A crystal with a chosen mean nearest-neighbour distance among crystals that contain indium

I looked for a crystal with a mean nearest-neighbour distance of 1.781 Å, within 0.030 Å, among 10 crystals that contain indium, working through them one at a time with PBE in CP2K. I started from the known mean atomic mass of each candidate, listed in the table below.

```
candidate	structure	mean atomic mass (u)
InAgO2	R-3m	63.7
In2SbP	P-4m2	95.6
LiIn2Pd	Heusler	85.8
V3InN4	Pm-3m	40.5
ZnAlIn	P4mm	69.1
V2InTlO6	R-3	51.7
InSb	P4/mmm	118.3
CaIn2As2	P6_3/mmc	83.9
In7As3P4	R3m	82.3
In4AsP3	P3m1	78.4
```

In earlier results for crystals that contain indium, the ones with a higher mean atomic mass mostly have a larger mean nearest-neighbour distance too, so I picked candidates with that in mind.

The first candidate was ZnAlIn, with a mean nearest-neighbour distance of 2.725 Å. That is too high, so next I took a crystal with a lower mean atomic mass: V2InTlO6, whose mean atomic mass is 51.7 u. It gave 1.795 Å. That makes this crystal the one being looked for, and the search stops here.